## Setting the density of TaVS5 (P2/m) by pressure

The aim is to find the pressure at which TaVS5 (P2/m) has a density of 5.082 g/cm³ within 0.040 g/cm³, using PET-OMAD-S calculations in UPET. Runs are available only at 0, 2, 4 and 6 GPa.

The first run, at 0 GPa, gives 4.630 g/cm³. The last result is too low. Given that pressure raises the density, the search continues with 2 GPa. The result there is 4.847 g/cm³. From the last two runs, a straight line places the target at roughly 4.2 GPa, so the nearest available setting, 4 GPa, is run next and gives 5.089 g/cm³. This meets the target of 5.082 g/cm³ within the allowed deviation. No further runs are needed.